I wanted to find the biaxial strain in the (001) plane at which Li2PtH6 (Fm-3m) has an electronic permittivity of 4.29 (tolerance 0.01), so I ran the unnamed code with PBEsol at several settings. Runs are possible only at 0, +1.2, +2.4 and +3.6 %.

My first run, at 0 %, gave 4.42. The value from my first run was too high, and that run had used the last setting available in that direction. That left one side only, so I tried +1.2 % and got 4.36.

A linear estimate from the two latest runs gives about +2.6 %. The nearest available setting is +2.4 %, and there the result was 4.31. I was heading the right way but hadn't reached the target, so I tried +3.6 % next. The result was 4.26. I could not find a setting within the tolerance. The target, 4.29, lies between what I got for +2.4 % and for +3.6 %, which are next to each other in the list. +2.4 % is closer, with 4.31, and linear interpolation suggests the target would be reached near +2.9 %.